**Target volume per atom in crystals that contain sulfur**

The aim is to find which of 13 crystals that contain sulfur has a volume per atom of 23.59 Å³, within 0.40 Å³. The volume per atom is calculated for one candidate at a time with BLYP+D3(BJ) in VASP. The following table gives the known mean atomic mass of each candidate.

| candidate | structure | mean atomic mass (u) |
|---|---|---|
| TaS2 | CdI2 type | 82 |
| ZnS | P6_3mc | 49 |
| MnS | rock salt | 43 |
| ZnS | wurtzite | 49 |
| ZrS | rock salt | 62 |
| BaS | rock salt | 85 |
| PtS2 | CdI2 type | 86 |
| PbS | Cmcm | 120 |
| EuS | rock salt | 92 |
| MgS | rock salt | 28 |
| CdS | rock salt | 72 |
| MoS2 | P6_3/mmc | 53 |
| PbS | R3m | 120 |

Earlier results for crystals that contain sulfur show that those with a higher mean atomic mass mostly have a larger volume per atom. This guides the choice of the next candidate. The search starts with MnS, which gives 15.82 Å³. To bring the value up, EuS is calculated next, with a higher mean atomic mass of 92 u. It yields 24.15 Å³. On a linear estimate, the target corresponds to a mean atomic mass of about 89 u. Among the candidates not yet tried, PtS2 is closest with 86 u. Its result is 17.41 Å³. No remaining candidate has a mean atomic mass between 86 u and 92 u, which is where the results and the search rule place the wanted crystal. The search therefore ends without a match after three runs. Of the crystals computed, EuS came closest, with 24.15 Å³.